## ZrHfTaN3 (P3m1): locating a target lattice parameter c as a function of pressure

For ZrHfTaN3 (P3m1), the pressure yielding a lattice parameter c of 15.48 Å to within 0.02 Å is sought. PBE calculations with the unnamed plane-wave code are used for this purpose. The search was confined to the discrete settings 0, 5, 10 and 20 GPa.

An initial run at 0 GPa yields 15.60 Å. The current value was too high. Given that pressure usually shortens the lattice parameters, a run at 5 GPa was carried out, and 15.51 Å was found. The change was in the correct direction yet insufficient. A run further along, at 10 GPa, yields 15.43 Å. No setting meets the tolerance. The neighbouring settings 5 GPa and 10 GPa give results either side of the target of 15.48 Å, but neither lies close enough. The nearer is 5 GPa, with 15.51 Å, and a straight line between the two results reaches 15.48 Å at about 6.9 GPa.